# Picking a crystal by its mean nearest-neighbour distance from crystals of space group Pmm2

Among 10 crystals of space group Pmm2, which one has a mean nearest-neighbour distance of 2.3644 Å, within 0.0200 Å? I find out with rev-vdW-DF2 calculations in VASP, one crystal at a time.

The mean atomic mass of each candidate is already known and listed below.

```
candidate  mean atomic mass (u)
VCuTeSe                    80.3
Co2SeI2O                   77.8
AlB3Sb2N2                  41.4
TiAlSb2O6                  41.4
FeCoPCl                    45.3
NbSn2SbO6                  54.8
MnFeAsCl                   55.3
VCrCl2O2                   34.3
Nb2WMoSe8                  91.4
Nb3MoS8                    52.6
```

Among crystals of space group Pmm2, earlier results show that a higher mean atomic mass mostly comes with a larger mean nearest-neighbour distance. So I use the mean atomic mass to decide which candidate to try. For Co2SeI2O, the first candidate, I get a mean nearest-neighbour distance of 2.3906 Å. Too high. The next candidate should have a lower mean atomic mass, so I pick MnFeAsCl (55.3 u), which gives 2.3765 Å. It matches the target of 2.3644 Å within the tolerance, so this is the crystal I was looking for.